At which pressure does the lattice parameter b of AgAuPd2 (C2/m) come to 2.7762 Å, within 0.0040 Å? This is answered by PBE calculations carried out in the unnamed code. Results can be obtained at 0, 5, 10 and 15 GPa and at no intermediate or additional settings.

A first run is made at 0 GPa, giving 2.8525 Å.

It is known that pressure usually shortens the lattice parameters. With the current value too high, 10 GPa was therefore chosen next, and 2.7961 Å was obtained.

A linear estimate from the last two runs puts the target near 13.5 GPa. At 15 GPa, the closest setting available, 2.7737 Å is obtained.

This result lies within the tolerance of the target value, so no further runs were made.